Which crystal, of 12 crystals of space group R3, reaches a band gap of 2.1 eV, within 0.1 eV? Candidates are calculated singly with WC in GPAW. Before these calculations, each structure was relaxed with r2SCAN. The mean atomic mass of each candidate is already known:

\begin{tabular}{lr}
\hline
candidate & mean atomic mass (u) \\
\hline
Na2TaNbSe6 & 79 \\
Al2Se3 & 58 \\
Na2TaNbS6 & 51 \\
NaNb2AgO6 & 41 \\
CuAuSn2 & 124 \\
Ru4Si3Ge & 70 \\
NaLiNb2O6 & 31 \\
Al3Pd4Pb & 89 \\
NaTi2BiO6 & 42 \\
Na2TaNbO6 & 42 \\
Al3In3WO12 & 42 \\
Ta2VMoO6 & 60 \\
\hline
\end{tabular}

The choice is guided by earlier results for crystals of space group R3: where the mean atomic mass is higher, the band gap is mostly smaller. Starting with CuAuSn2 gives 0.0 eV. The last result is too low. A lower mean atomic mass points to Na2TaNbSe6 (79 u), which gives 0.7 eV. Below the target. Al2Se3 has a lower mean atomic mass, 58 u, and gives 0.9 eV. The result falls short of the target, so a crystal with a lower mean atomic mass follows. NaNb2AgO6, with 41 u, gives 2.1 eV. This is the crystal that was looked for, so the search ends.